## Finding the pressure that gives Ca2ZnN2 (I4/mmm) a target isotopically pure lattice thermal conductivity at 300 K

At which pressure does the isotopically pure lattice thermal conductivity at 300 K of Ca2ZnN2 (I4/mmm) reach 17 W/(m K), within 1 W/(m K)? We answer this with PBEsol calculations in Quantum ESPRESSO. Only 0, 4, 8 and 16 GPa can be chosen as settings for a run.

At 0 GPa, the starting point, the result is 12 W/(m K).

The first run used a setting at one end of the range, and its value came out too low. That leaves only settings on one side, so the next run uses 4 GPa, which gives 17 W/(m K). This meets the target: at 4 GPa the result is 17 W/(m K), within range of 17 W/(m K), after two runs.